The pressure that gives CoSi2 (fluorite) a chosen Fermi velocity

Task: find the pressure at which the Fermi velocity of CoSi2 (fluorite) reaches 7.486 ×10⁵ m/s, within 0.020 ×10⁵ m/s. Calculations with PBE in Quantum ESPRESSO 7.5 answer this. The available settings are 0, 3, 6 and 12 GPa, and nothing in between can be run.

Starting at 0 GPa yields 7.375 ×10⁵ m/s. Already at an end of the range, the first run gave a value that is too low. That leaves settings on one side only. Next is 6 GPa, which gives 7.568 ×10⁵ m/s. A straight line through the last two runs reaches the target near 3.5 GPa. The nearest available setting is 3 GPa, which gives 7.479 ×10⁵ m/s. Close enough to 7.486 ×10⁵ m/s. The search stops after three runs.